The question was which of these 11 crystals of three elements reaches a volume per atom of 24.97 Å³, give or take 0.20 Å³. I worked through them one by one with Stillinger-Weber in LAMMPS 22 Jul 2025. For guidance I used the known mean atomic mass of each candidate, given in this table.

| candidate | mean atomic mass (u) |
|---|---|
| ZnCdTe2 (Cm) | 108.2 |
| Hg4SeS3 (Pm) | 122.2 |
| Hg2SeS (P3m1) | 128.1 |
| Hg4TeSe3 (Cm) | 145.9 |
| Zn5Cd2Se7 (R3m) | 78.9 |
| Zn4CdSe5 (I-4m2) | 76.9 |
| Cd7Se2S5 (I-4m2) | 78.9 |
| CdHg4S5 (R3m) | 107.5 |
| Zn5TeS4 (R3m) | 58.3 |
| CdHg2S3 (P3m1) | 101.6 |
| CdHg2Se3 (Cmc2_1) | 125.1 |

Among crystals of three elements, a higher mean atomic mass has mostly gone with a larger volume per atom in earlier results. I let that steer which candidate to try.

The first crystal I calculated was Zn5Cd2Se7, which gave 24.08 Å³. That was too low. I tried CdHg2S3 next, with a mean atomic mass of 101.6 u, which is higher, and found 25.03 Å³. So this one fits, and I did not need to look further.